To find the share of Se replaced by S at which the refractive index of MgSe (NiAs type) comes to 2.22 (within 0.01), I did a series of r2SCAN calculations with the unnamed plane-wave code. Only 0, 16.7, 66.7, 83.3 and 100 % are available as settings for these runs.

Starting at 66.7 %, the calculation gave 2.28.

Since the value was too high and a single run gives no direction, I tried 0 % next and got 2.41.

From a linear estimate through the last two runs, the target should be at about 97 %. At 100 %, the nearest available setting, the result was 2.22.

This lands close enough to the target of 2.22, and the search ended after three runs.